Tuning the Fermi velocity of Fe2GeP (P-6m2) by pressure

For Fe2GeP (P-6m2) I look for the pressure that brings the Fermi velocity to 2.26 ×10⁵ m/s within 0.01 ×10⁵ m/s. The runs are WC calculations done in FLEUR. The structures used here had been relaxed beforehand with PBEsol, not with the method of the calculations themselves. For this question I am restricted to runs at 0, 2.5, 5, 7.5 and 10 GPa.

I start at 0 GPa and obtain 2.18 ×10⁵ m/s. The first run used a setting at one end of the available range, and its result was too low. Only the settings on one side of it are left, so I run 2.5 GPa next. It gives 2.22 ×10⁵ m/s. The linear estimate through the last two points is 5.0 GPa. Taking the nearest available setting, 5 GPa, I obtain 2.26 ×10⁵ m/s. This is within the tolerance, so I stop here.